# Share of S replaced by Se as a route to a target density in CdS (zinc blende)

Calculations with PBEsol in VASP 6.6.1 are used to find the share of S replaced by Se at which CdS (zinc blende) has a density of 5.3 g/cm³. A deviation of up to 0.1 g/cm³ is accepted. Only 0, 25, 50, 75 and 100 % are possible as settings for the runs.

At 0 %, the first value is 4.8 g/cm³. The result of the first run, taken at an end of the available settings, is too low. This leaves the settings on one side only. With 25 %, the calculation gives 5.1 g/cm³.

A straight line through the last two points crosses the target at about 42 %. Of the available settings, 50 % is nearest. It gives 5.3 g/cm³. That meets the target within the tolerance, so the search finishes with three runs.